Among 12 crystals that contain gallium, I searched for one with a band gap within 0.090 eV of 1.869 eV, calculating the candidates one at a time with optB86b-vdW in VASP. For the structures I relied on a prior relaxation with PBEsol.

The known mean atomic mass of the candidates is as follows.

| candidate | structure | mean atomic mass (u) |
|---|---|---|
| BaScGa8 | C2/m | 74.0 |
| GaInSbP | P3m1 | 84.3 |
| GaInTeSe | P4mm | 97.8 |
| Al4GaInN6 | Cm | 31.4 |
| Ga2Se3 | Cc | 75.3 |
| ZnGa2Se4 | Ama2 | 74.4 |
| AlGaS3 | R-3 | 38.6 |
| GaIn3Sb2As2 | P-4m2 | 100.9 |
| Zn3Ga2 | R-3m | 67.1 |
| VGaPb2O6 | P4/mmm | 63.1 |
| ZnGa2Se4 | I-4 | 74.4 |
| AlGaO3 | Cm | 28.9 |

For crystals that contain gallium, earlier results indicate that a higher mean atomic mass mostly goes with a smaller value of band gap, and I chose the candidates with this in mind.

I started with GaInTeSe, which gives 0.000 eV. Too low, so I looked for a lower mean atomic mass and took VGaPb2O6 (63.1 u). The result is 0.000 eV. Since the result is too low, the next candidate has a lower mean atomic mass. I chose Al4GaInN6 (31.4 u), which gives 2.370 eV. The linear estimate from the last two results is a mean atomic mass of about 38.1 u. Among the remaining crystals, AlGaS3 with 38.6 u is nearest, and its result is 1.680 eV. I made four runs in total and did not find the crystal I was looking for. By the rule behind the search and the values obtained, its mean atomic mass should lie between 31.4 u and 38.6 u. None of the candidates left untried falls in that window. The nearest value came from AlGaS3, with 1.680 eV.